At what strain along [001] under uniaxial stress does the band gap of SiO2 (C222_1) reach 7.293 eV, within 0.007 eV? Calculations with HSE06@PBE in GPAW answer the question. A separate method, PBE, was used to relax the structures first. The calculations could be run only at -2, 0, +1 and +2 %.

The search begins at 0 %, which gives 7.344 eV. Too high, then. One point alone does not reveal the direction, so the next run is at −2 %. It returns 7.401 eV. Drawing a straight line through the last two results points to about +1.8 %. The closest setting we can use is +2 %. It gives 7.251 eV. Following a straight line through the last two points leads to about +0.9 %. The nearest setting on offer is +1 %, and it yields 7.291 eV. This meets the target closely enough, and the search ends.